Screening crystals of space group Pm for a chosen formation energy

Which of these 9 crystals of space group Pm has a formation energy of -0.6404 eV/atom, within 0.0400 eV/atom? To answer that, the candidates were calculated one at a time with PBEsol in VASP 6.6.1.

The table below lists the mean nearest-neighbour distance for each candidate, as known from earlier calculations.

\begin{tabular}{lr}
\hline
candidate & mean nearest-neighbour distance (Å) \\
\hline
Mg2ZnCdTe4 & 2.712 \\
Al6Sb5P & 2.568 \\
Y2GaBSb4 & 2.543 \\
CoPd3Si4 & 2.353 \\
CdGeH2O4 & 1.400 \\
TaNbCN & 2.222 \\
AlGa4In3As8 & 2.486 \\
Ni4Pt3IrSi8 & 2.328 \\
Ba4Ge2TeSe4S3 & 2.541 \\
\hline
\end{tabular}

A helpful pattern from earlier work on crystals of space group Pm is that those with a larger mean nearest-neighbour distance mostly have a higher formation energy. We can use that to decide which candidate to try.

For the first run I took Mg2ZnCdTe4, and the result is -0.5895 eV/atom. The value is too high. Going to a smaller mean nearest-neighbour distance leads to Al6Sb5P at 2.568 Å, which gives -0.1526 eV/atom. Against expectation, the result for Al6Sb5P is further from the target. The mean nearest-neighbour distance is evidently not the whole story, so the search continues. Since the result is too high, the next candidate has a smaller mean nearest-neighbour distance: TaNbCN, at 2.222 Å, giving -0.8312 eV/atom. The last two results, joined by a straight line, reach the target at a mean nearest-neighbour distance near 2.319 Å. Ni4Pt3IrSi8 is the nearest remaining candidate, at 2.328 Å, and comes out at -0.6611 eV/atom. That is close enough to -0.6404 eV/atom, so the search stops with this crystal.